We have 14 crystals of three elements. We want one with a density of 5.06 g/cm³, give or take 0.30 g/cm³. Each candidate is calculated in turn with WC in GPAW.

The table gives the known mean atomic mass of each candidate:

| candidate | structure | mean atomic mass (u) |
|---|---|---|
| Ba3SeS2 | P-3m1 | 93 |
| ZnSiP2 | I-42d | 39 |
| LiMg2Tl | Heusler | 65 |
| FeNiSb | P-62m | 79 |
| Al4GaP5 | Imm2 | 33 |
| TiInAu | half-Heusler | 120 |
| K2TiCl6 | Fm-3m | 38 |
| MnGaPt2 | Heusler | 129 |
| GeSn2C | P3m1 | 81 |
| LuGaO3 | R-3c | 59 |
| SrMgSi | P4/nmm | 47 |
| SrTiO3 | cubic perovskite | 37 |
| AlPO4 | I-4 | 20 |
| ZnHgS2 | P6_3mc | 83 |

Earlier results on crystals of three elements help here. Where the mean atomic mass is higher, the density is mostly higher. The next candidate is chosen on this basis.

1. We start with FeNiSb. The result is 8.97 g/cm³.
2. Above the target, so we move to a lower mean atomic mass. ZnSiP2 (39 u) yields 3.44 g/cm³.
3. Linear estimate from the last two results: mean atomic mass about 51 u. Closest remaining candidate SrMgSi (47 u) gives 3.07 g/cm³.
4. SrMgSi did not behave as the rule of thumb predicts. Its result is further from the target. The mean atomic mass is only part of the picture. We are below the target. We pick a crystal with a higher mean atomic mass. That is LiMg2Tl, with 65 u, and it gives 5.23 g/cm³.

The target was 5.06 g/cm³. This crystal meets it, so the search stops here.